Calculations with PBE in CP2K are used to search 8 crystals that contain aluminium. The target is a formation energy of −0.377 eV/atom, with a tolerance of 0.090 eV/atom. One candidate is calculated at a time. The table below gives the mean nearest-neighbour distance of each candidate, taken from earlier calculations.

| candidate | structure | mean nearest-neighbour distance (Å) |
|---|---|---|
| ScAl2InO6 | R3 | 1.941 |
| Al3RhN | Pm-3m | 2.140 |
| AlGaO3 | R-3 | 1.902 |
| AlPt2Ir2As | P4mm | 2.455 |
| Al4Ag | I4/mmm | 2.842 |
| Ta4Al11Rh | C222 | 2.706 |
| YAlIr | Imma | 2.793 |
| AlGa4As5 | I-4m2 | 2.494 |

Earlier results for crystals that contain aluminium show a pattern. Those with a larger mean nearest-neighbour distance mostly have a higher formation energy. This guides the choice of candidates.

1. The search starts with Al4Ag, which gives −0.018 eV/atom.
2. The value is too high. A smaller mean nearest-neighbour distance is called for, so Ta4Al11Rh comes next (2.706 Å). The result is −0.331 eV/atom.

This is the crystal we were looking for.